## Looking for a target elastic constant C33 among crystals of three elements

Take 11 crystals of three elements. We're looking for an elastic constant C33 of 115 GPa, to within 10 GPa. We compute one candidate at a time, with PBE in Quantum ESPRESSO 7.5. We already know the volume per atom of each candidate from earlier calculations. Here they are.

| candidate | structure | volume per atom (Å³) |
|---|---|---|
| CaPdBr6 | R-3 | 29.98 |
| Y2Te2Se | P-6m2 | 36.06 |
| Al2PN | R3m | 15.33 |
| Al2SbAs | R3m | 26.77 |
| AgAuSn | I4/mmm | 20.83 |
| AgHF2 | R-3m | 14.98 |
| NaCuCl2 | P4/mmm | 19.52 |
| ScInN2 | P3m1 | 15.21 |
| Al2MoO6 | P4_2/mnm | 9.83 |
| Al5GaN6 | P31m | 10.83 |
| ZnSnO3 | R32 | 11.87 |

In crystals of three elements, earlier results link the two the other way round. A larger volume per atom mostly means a lower elastic constant C33. We let that steer the choice.

Let's begin with Al5GaN6. We get 363 GPa. That's above the target. We go for a larger volume per atom: Al2SbAs, with 26.77 Å³. Result: 115 GPa. That is close enough to 115 GPa. We are done after two runs.